## Reaching a set mean nearest-neighbour distance in Ga3In2Sb5 (Imm2) by changing the strain along [100] under uniaxial stress

The question is at which strain along [100] under uniaxial stress the mean nearest-neighbour distance of Ga3In2Sb5 (Imm2) reaches 2.674 Å, within 0.001 Å. We answer it with PBEsol calculations in VASP 6.6.1. The available runs are at -3.6, -2.4, -1.2 and 0 % only.

Run one, at -1.2 %: 2.676 Å. The current value is too high, and stretching a crystal usually moves its atoms apart. So the next run uses -3.6 %. The result is 2.670 Å.

From the last two runs, a straight line gives about -2.0 %. Closest available is -2.4 %, which gives 2.674 Å. That is inside the tolerance. No further runs are needed.

Laid out in one table, in the order they were done, the runs look like this:

| strain (%) | mean nearest-neighbour distance (Å) |
|---|---|
| -1.2 | 2.676 |
| -3.6 | 2.670 |
| -2.4 | 2.674 |